## Finding the biaxial strain in the (0001) plane that gives CdAs2O6 (P-31m) the desired maximum zone-centre phonon frequency without LO shift

At which biaxial strain in the (0001) plane does the maximum zone-centre phonon frequency without LO shift of CdAs2O6 (P-31m) come to 722.3 cm⁻¹, within 1.0 cm⁻¹? The question was answered with PBEsol calculations carried out in VASP. Runs are available at 0, +1, +2 and +3 % and at no other settings, which means the setting in question can only be one of these.

The initial run is made at +3 % and gives 699.4 cm⁻¹. The first run sat at one end of the available settings, and its value came out too low. That left settings on one side only, so the search moved to +2 %, which gave 707.4 cm⁻¹.

From a straight line through the last two runs, the target should be reached at about +0.1 %. The next run is therefore made at 0 %, the nearest setting available, and gives 722.7 cm⁻¹. That is close enough to 722.3 cm⁻¹ to fall within the tolerance, and no further runs were needed.